# Tuning the mean nearest-neighbour distance of Cd4Te2SeS (P3m1) by adjusting the biaxial strain in the (0001) plane

We want to find the biaxial strain in the (0001) plane at which Cd4Te2SeS (P3m1) has a mean nearest-neighbour distance of 2.668 Å, allowing a tolerance of 0.001 Å. The calculations use r2SCAN in GPAW 26.7.0. Only the settings -1.5, -0.75, 0, +0.75 and +1.5 % were available for the runs.

The first run, at +0.75 %, gives 2.679 Å. Because stretching a crystal usually moves its atoms apart, a result that is too high tells us which side of the range to try next. We therefore choose -0.75 % and obtain 2.668 Å. That meets the target: at -0.75 %, the value is 2.668 Å.